The question was which of 12 crystals of three elements had a density of 4.9 g/cm³, within 0.3 g/cm³. It was answered by LDA calculations in SIESTA, one candidate after another.

The following table lists the mean atomic mass of each candidate, which was known before any calculation.

```
candidate          mean atomic mass (u)
Mg3CdO4 (Amm2)                       31
Zr3Hf2N5 (I4/mmm)                    70
Ga2TeS (R-3m)                        75
TiMo3N2 (Imm2)                       61
AuBiTe2 (P3m1)                      165
CdCu3S4 (P3m1)                       54
Ta2NbN3 (P-6m2)                      83
Al2SeS2 (P-3m1)                      39
Ga4SbP3 (Amm2)                       62
GaIn3As4 (R3m)                       89
ZrWSi4 (C2/m)                        65
SiGe3O8 (P3m1)                       31
```

The choice of the next candidate was guided by earlier results for crystals of three elements: in these, a higher mean atomic mass was mostly found together with a higher density.

AuBiTe2 was taken as the first candidate. Its density was 7.8 g/cm³. This was too high, so a crystal with a lower mean atomic mass came next: GaIn3As4, with a mean atomic mass of 89 u. It gave 5.6 g/cm³. From the last two results, a straight line pointed to a mean atomic mass of about 65 u. The remaining crystal closest to this was ZrWSi4, with 65 u. Its result was 7.3 g/cm³. Against expectation from the mean atomic mass, the result for ZrWSi4 moved away from the target. The search continued with other candidates. To bring the value down, a lower mean atomic mass was needed. Al2SeS2, with a mean atomic mass of 39 u, came next and gave 3.1 g/cm³. A straight line through the last two results put the target at a mean atomic mass of about 50 u. Of the crystals left, CdCu3S4 came nearest (54 u), and it gave 5.0 g/cm³. CdCu3S4 met the target with 5.0 g/cm³, after five runs.